**Isotropic strain and the band gap of SrTiO3 (cubic perovskite)**

The runs below seek the isotropic strain at which SrTiO3 (cubic perovskite) has a band gap of 1.83 eV, within 0.01 eV. All of them were carried out with LDA in the unnamed plane-wave code. The settings available for runs are 0, +0.6, +1.2, +1.8, +2.4 and +3 %, and each run uses exactly one of them.

Starting at 0 %, the value obtained is 1.85 eV. The search began at one end of the settings, where the result turned out too high. Only one direction was left open after that, and the following run, at +1.8 %, gave 1.76 eV. From a straight line through the previous two points, the target should lie at about +0.40 %. The run at +0.6 %, the closest setting available, returns 1.82 eV. That result lies close enough to the target of 1.83 eV, and no further runs were needed.